Goal: an in-plane stress of 5.31 GPa (tolerance 0.60 GPa) for ZnCr2O4 (spinel), by adjusting the biaxial strain in the (001) plane. Method: rigid-ion Morse in LAMMPS 22 Jul 2025. Only the settings -2.4, -1.2, +1.2 and +2.4 % are open to me for calculations.

At +1.2 %, the first result was 2.87 GPa.

The value so far is too low. Since more stretching needs more tensile stress, I moved to +2.4 %, which gave 5.51 GPa.

The result lies within the tolerance of the target, so no further runs are needed.

The exact target of 5.31 GPa corresponds to roughly +2.31 %, interpolated between the runs.